## Target minimum direct gap for MgGeN2 (Pna2_1) and the strain along [010] under uniaxial stress that gets there

We want the strain along [010] under uniaxial stress that brings the minimum direct gap of MgGeN2 (Pna2_1) to 2.64 eV, give or take 0.01 eV. Calculations with PBEsol, run in Quantum ESPRESSO, are used to find it. Runs can only be done at 0, +1, +2 and +3 %. Nothing in between is available.

At 0 % the calculation returns 2.77 eV. Value too high on the first run, at the limit of the range. With only one side left to try, +2 % is the obvious next step. It returns 2.69 eV.

The last two runs, joined by a straight line, point to roughly +3.2 %. Running at +3 %, the nearest available, gives 2.64 eV. Inside the tolerance, so no further runs are needed. Three runs in all.